# Finding the pressure at which NbPb2BiO6 (P4/mmm) has the desired mean nearest-neighbour distance

For NbPb2BiO6 (P4/mmm), the pressure is sought at which the mean nearest-neighbour distance equals 2.2339 Å to within 0.0010 Å. The calculations use r2SCAN in the unnamed code. The runs are restricted to the settings 0, 2, 4 and 6 GPa. Intermediate values cannot be computed.

At 4 GPa, the first calculation yields 2.2146 Å.

It is known that pressure usually brings the atoms closer together. With the current value too low, this points to 0 GPa as the next setting, which gives 2.2339 Å.

This is within the tolerance, and the search ends here.